## On the strain along [001] under uniaxial stress required for a chosen transverse strain in Ba2ZrTiO6 (P4/mmm)

The aim is to find the strain along [001] under uniaxial stress that brings the transverse strain of Ba2ZrTiO6 (P4/mmm) to -0.213 % with a tolerance of 0.050 %. Calculations are carried out at the r2SCAN level in VASP. The search is restricted to the discrete settings -2, -1, +1 and +2 %.

An initial run at +2 % yields -0.445 %. The result to date is too low. It is established that a crystal that is stretched in one direction usually shrinks across it, so the search continues with +1 %, for which a value of -0.227 % is obtained. Agreement with -0.213 % is thus achieved within the tolerance, concluding the search after two runs.